# Crystals of space group Cm: selection by formation energy

Among 12 crystals of space group Cm, we look for one with a formation energy of -1.732 eV/atom ± 0.060 eV/atom. Candidates are calculated one by one with r2SCAN in VASP 6.6.1.

Earlier calculations give the mean nearest-neighbour distance of each candidate:

```
candidate,mean nearest-neighbour distance (Å)
MgCd2O3,2.062
VMo2Si5Ge,2.565
AlGa3P4,2.361
CaMg2CdS4,2.490
Sc2SiGeO7,1.749
Cd4Te2SeS,2.658
YScC3N6,1.412
Cd6HgTe6Se,2.789
Ge6SnPbTe8,2.841
TaNbW2As8,2.579
Cd2SeS,2.579
GaInAs2,2.512
```

In earlier results for crystals of space group Cm, mean nearest-neighbour distances and formation energies mostly rise together. A larger mean nearest-neighbour distance thus suggests a higher formation energy.

The first candidate is Cd2SeS. Its formation energy comes out as -0.769 eV/atom.

Since the value is too high, the next candidate has a smaller mean nearest-neighbour distance: MgCd2O3, with 2.062 Å. Result: -1.732 eV/atom.

This crystal meets the target -1.732 eV/atom, and the search ends.